The question was which of 11 films that contain sulfur has an electron affinity of 2.86 eV, to within 0.07 eV. I calculated the electron affinity for one candidate at a time with RPBE in SIESTA 5.4.2. For the geometries, I used structures that had been relaxed with PBEsol beforehand.

The table below gives the band gap for each candidate, taken from earlier calculations.

```
candidate	crystal structure	film	band gap (eV)
HfSnS4(100)	P2_1	18.6 Å	0.64
MgZn3S4(11-20)	P3m1	7.7 Å	3.35
ReMoTe2S2(110)	Imm2	10.0 Å	0.20
Cd3Se2S(11-20)	P-3m1	7.9 Å	0.79
MgCd3Se3S(11-20)	R3m	4.2 Å	2.57
PbSO3(010)	P2_1/m	5.3 Å	3.38
ZnHgSeS(11-20)	P3m1	6.1 Å	1.97
Mg5TeS4(11-20)	R-3m	3.8 Å	2.11
Sr4Se3S(10-10)	R-3m	6.3 Å	1.38
MgS(10-10)	P6_3mc	10.4 Å	2.66
AgPS3(010)	C2/m	10.1 Å	1.52
```

I chose candidates with one trend in mind: in earlier results for films that contain sulfur, those with a larger band gap tend to have a smaller electron affinity.

The first candidate was HfSnS4(100), with an electron affinity of 5.66 eV. With the result too high, I turned to PbSO3(010), which has a larger band gap (3.38 eV), and obtained 2.53 eV. A straight line through the last two results puts the target at a band gap of about 3.09 eV. Of those left, MgZn3S4(11-20) comes nearest with 3.35 eV, and it gave 2.86 eV. This crystal fits the target, so no further candidates needed checking.